We search for the biaxial strain in the (110) plane that brings the strain normal to the plane of NbP (I4_1md) to 0.7 % ± 0.1 %. All runs use PBEsol in VASP. The choice of setting is limited to -1.5, -0.75, +0.75 and +1.5 %.

A first calculation at +0.75 % yields −0.3 %.

The value so far is too low. Since a crystal that is stretched in a plane usually gets thinner across it, the next setting is −1.5 %. It gives 0.7 %.

This is within the tolerance, so the search ends.